For TaNbMo2P4 (Amm2), the biaxial strain in the (001) plane is varied until the density reaches 8.07 g/cm³ within 0.02 g/cm³. Each run is an r2SCAN calculation in GPAW 26.7.0. No values are stored for settings other than -1.5, 0, +1.5 and +3 %.

The first run, at +3 %, gives 7.78 g/cm³.
It is known that stretching a crystal usually lowers its density. With the current value too low, the next setting is +1.5 %, and it gives 7.92 g/cm³.
A linear estimate from the previous two runs gives about -0.1 %. Next comes 0 %, the nearest available setting, with 8.06 g/cm³.
This is within the tolerance, so the search ends here.